Question: at which pressure does the lattice parameter a of CaHfO3 (cubic perovskite) reach 4.042 Å, within 0.003 Å? We answer this with PBE calculations in VASP. Runs can be done at 0, 2, 4, 6 and 8 GPa and nowhere else. Any answer has to come from one of these settings.

Starting point: 0 GPa. This gives 4.101 Å.
The last result is too high. The relevant physics is that pressure usually shortens the lattice parameters. 2 GPa lies on the side this suggests. Its result is 4.085 Å.
Drawing a straight line through the last two results gives about 7.4 GPa. The next run is at 8 GPa, the nearest option. The result is 4.042 Å.
That is within the tolerance of the target. The search ends here.